For SiS2 (Ibam), the biaxial strain in the (100) plane is sought at which the in-plane stress equals 1.78 GPa to within 0.20 GPa. The runs use MACE-MPA-0+D3(BJ) in MACE. Calculations can be done at -2.4, -1.2, +1.2 and +2.4 % and at no other setting.

Starting at +1.2 %, the result is 0.87 GPa.
It is known that more stretching needs more tensile stress. With the current value too low, the search continues at +2.4 %, which yields 1.67 GPa.
The result lies close enough to 1.78 GPa, so the search stops after two runs.